Our target is a density of states near the Fermi level of 1.411 states/eV per atom for Rh (fcc), within 0.004 states/eV per atom, and the setting to vary is the biaxial strain in the (001) plane. Each run is a PBE calculation in VASP 6.6.1. The calculations can only be run at a fixed set of settings, however: -1.5, -0.75, 0, +0.75 and +1.5 %.

Starting at +0.75 %, we obtain 1.380 states/eV per atom. The value falls short of the target. With only one point, the direction is not yet clear, so we try 0 % next, which yields 1.358 states/eV per atom. A linear estimate from the last two runs points to roughly +1.81 %, so the next run is at +1.5 %, the nearest available, giving 1.408 states/eV per atom. The result is within the tolerance, so the search finishes after three runs.